Pt4Si3Ge (Pm): biaxial strain in the (100) plane required for a target density

For Pt4Si3Ge (Pm), the aim is a density of 12.96 g/cm³, within 0.02 g/cm³, by adjusting the biaxial strain in the (100) plane. Each run is calculated with r2SCAN in VASP. Calculations are available only at -3.6, -2.4, -1.2 and 0 %.

At 0 %, the first run yields 12.60 g/cm³. It is known that stretching a crystal usually lowers its density. As the current value is too low, the next run uses −1.2 % and gives 12.75 g/cm³. A straight line through the last two runs reaches the target at about −2.9 %. The nearest available setting, −2.4 %, gives 12.87 g/cm³. Drawn through the last two runs, a straight line meets the target at about −3.3 %. The next run is at −3.6 %, the nearest setting, and gives 12.97 g/cm³. This is close enough to the target, and four runs suffice.